## Finding the biaxial strain in the (0001) plane that gives MnTe (NiAs type) a target mean nearest-neighbour distance

Runs with PBE in GPAW are used to find the biaxial strain in the (0001) plane at which the mean nearest-neighbour distance of MnTe (NiAs type) equals 2.833 Å within 0.002 Å. Calculations are available only at the following settings: -3, -2, -1 and 0 %.

The first run, at 0 %, gives 2.852 Å. So far the result is too high. It is known that stretching a crystal usually moves its atoms apart. The search therefore continues with -1 % and obtains 2.840 Å.

The linear estimate from the last two runs is about -1.6 %. We take -2 %, the nearest setting available, and obtain 2.829 Å. Between the neighbouring settings -2 % and -1 % the result passes the target value of 2.833 Å, but neither lies within the tolerance. The best available setting is -2 %, which gives 2.829 Å. Interpolating linearly puts the target at about -1.6 %.